Which of the crystals that contain aluminium has the wanted volume per atom

Question: which of 10 crystals that contain aluminium has a volume per atom of 30.03 Å³, within 0.50 Å³? The volume per atom is calculated with PBEsol in VASP 6.6.1, one candidate at a time.

Already known for every candidate is its mean atomic mass:

| candidate | structure | mean atomic mass (u) |
|---|---|---|
| Al4Ni3 | Cm | 40.6 |
| Sr2Al5Ga3 | P2 | 51.9 |
| Al8CuPtIr2 | C222 | 71.6 |
| AlGa2Au3Te6 | Cm | 126.9 |
| Al3Ga3As2N4 | P3m1 | 41.3 |
| Ta3Al2W3 | R32 | 143.5 |
| YAlIn2N4 | I-4 | 50.2 |
| Al2CoNi | Cmmm | 42.9 |
| Al2InAs3 | Imm2 | 65.6 |
| Al2InBSb2P2 | Pmm2 | 60.6 |

Guide: among crystals that contain aluminium, earlier results link a higher mean atomic mass with a larger volume per atom in most cases.

The search starts with Al2InAs3, which gives 24.51 Å³. To raise the result, the next crystal has a higher mean atomic mass: AlGa2Au3Te6, 126.9 u, giving 30.16 Å³. The search is over: this is the crystal sought. Total: two runs.